Using r2SCAN in GPAW, we determine the share of P replaced by N at which Al2AsP (P3m1) attains a density of 3.596 g/cm³, to within 0.040 g/cm³. We compute this quantity only at 0, 33.3, 66.7 and 100 %.

A first calculation at 33.3 % gives 3.283 g/cm³. This is too low, and a single run does not show which way to go, so we add a second run at 100 %, which gives 3.708 g/cm³.

We place the next run at 66.7 %, between 33.3 % and 100 %, whose results bracket the target, and obtain 3.510 g/cm³. The search ends without a match. Setting 66.7 % gives the closest result, 3.510 g/cm³, while the target of 3.596 g/cm³ falls between the values for 66.7 % and 100 %. Interpolating linearly, we estimate that the target corresponds to about 81 %.

The following table collects every run in the order we carried it out.

| share replaced (%) | density (g/cm³) |
|---|---|
| 33.3 | 3.283 |
| 100 | 3.708 |
| 66.7 | 3.510 |